### Search among crystals with the zinc-blende structure for a target elastic constant C12

Among 14 crystals with the zinc-blende structure, a crystal is sought whose elastic constant C12 is 167.8 GPa, within 5.0 GPa. Each candidate is calculated in turn with PBE, using VASP.

Earlier calculations give the mean nearest-neighbour distance of each candidate, listed below.

```
candidate  mean nearest-neighbour distance (Å)
NaI                                       3.10
BAs                                       2.09
SiC                                       1.90
BN                                        1.57
AlN                                       1.91
MgO                                       2.00
BeS                                       2.11
CdS                                       2.57
BeSe                                      2.24
ZrC                                       2.20
SiGe                                      2.42
TaC                                       2.09
HgS                                       2.60
ScN                                       2.12
```

Earlier results for crystals with the zinc-blende structure show that those with a larger mean nearest-neighbour distance mostly have a lower elastic constant C12. This guides the choice of candidates.

The search begins with AlN. Its elastic constant C12 is calculated as 149.6 GPa.

As the value is below the target, SiC is tried next, having a smaller mean nearest-neighbour distance (1.90 Å). It yields 126.8 GPa.

Contrary to expectation, the result for SiC moved away from the target. This shows that the mean nearest-neighbour distance alone is not decisive. The search proceeds. Since the result is too low, BN is chosen next for its smaller mean nearest-neighbour distance of 1.57 Å. The result is 170.2 GPa.

This crystal is the one sought, and the search ends here.